Calculations with PBEsol in VASP are used to find the biaxial strain in the (001) plane at which the maximum atomic spin moment of LaCo2As2 (I4/mmm) equals 0.70 μB to within 0.01 μB. Within this work, runs are possible at -1.5, 0, +1.5 and +3 % and at no other settings.

Starting at +3 %, the calculation gives 0.86 μB.

A value that is too high at an end of the range leaves just one direction to go. So the search moves to 0 %. This run gives 0.79 μB.

Since the last step did not go far enough, -1.5 % comes next, giving 0.70 μB.

Here the tolerance is met, and the search stops after three runs in total.